MgSiN2 (Pna2_1): adjusting biaxial strain in the (010) plane to reach a required minimum direct gap

At which biaxial strain in the (010) plane does the minimum direct gap of MgSiN2 (Pna2_1) reach 6.018 eV, within 0.020 eV? This is answered by calculations with HSE06+D4 in the unnamed plane-wave code. The structures used here come from an earlier relaxation with PBEsol. The setting can take only the values -1, 0, +1 and +2 %, and each run uses one of these.

At +1 %, the starting point, the result is 5.801 eV. The target is higher than this. A second run, at -1 %, is needed to see in which direction to proceed, and it gives 6.016 eV. This meets the target of 6.018 eV within the tolerance. The search is complete.